This search asks which biaxial strain in the (001) plane gives SiGe3O8 (Immm) a strain normal to the plane of -0.574 %, to within 0.080 %. Each step is a MACE-MPA-0 calculation in MACE 0.3.16. We can compute the crystal only at -3, -1.5, +1.5 and +3 %.

The first run, at +1.5 %, gives -0.412 %. The value so far is too high. Since a crystal that is stretched in a plane usually gets thinner across it, the next run moves to +3 %, which gives -0.832 %. The search ends without a match. Settings +1.5 % and +3 % sit next to each other and their results enclose the target of -0.574 %, but each falls outside the tolerance. The best available is +1.5 %, giving -0.412 %. Interpolating linearly between the two puts the target at roughly +2.1 %.